Our question is simple to state: what biaxial strain in the (100) plane brings the band gap of CaCdF4 (P4/mmm) to 4.23 eV, to within 0.01 eV? Calculations with revPBE in FLEUR will tell us. The structures used here were relaxed beforehand with PBE, another method. Runs are available at -1.6, -0.8, 0, +0.8 and +1.6 % and at no other settings.

Our starting point is 0 %, which gives 4.26 eV. That is too high. With one run we cannot yet tell which way to go, so we try −1.6 % next and get 4.33 eV.

From a linear estimate through the last two runs we get about +0.69 %, so we run at the nearest available setting, +0.8 %. It gives 4.23 eV. That is within the tolerance, and no further runs are needed.